We have 10 single layers and want the one with an ionisation energy of 5.43 eV, allowing 0.10 eV. The ionisation energy is calculated with HSEsol in VASP for one candidate at a time. For the geometry, we used structures that had already been relaxed with PBEsol.

The table below lists the band gap for each candidate, taken from earlier calculations.

```
candidate   band gap (eV)
GeSnPBr               1.2
Bi4Sb2Te9             1.2
MgO                   4.4
In2SeS                2.6
CrBr2Cl               3.4
WS2                   2.5
CdGeBr4Cl2            3.0
NiCl2O8               5.3
Al2SeS                2.8
AgBiCl4               2.9
```

Earlier results tell us something useful here: among single layers, the ionisation energy is mostly higher when the band gap is larger. The choice of candidates follows this trend.

1. For WS2, our first candidate, the calculation gives 6.13 eV.
2. The value is too high, so we choose GeSnPBr, which has a smaller band gap of 1.2 eV. The calculation gives 5.51 eV.

That meets the target of 5.43 eV within the tolerance, so this is the crystal we wanted.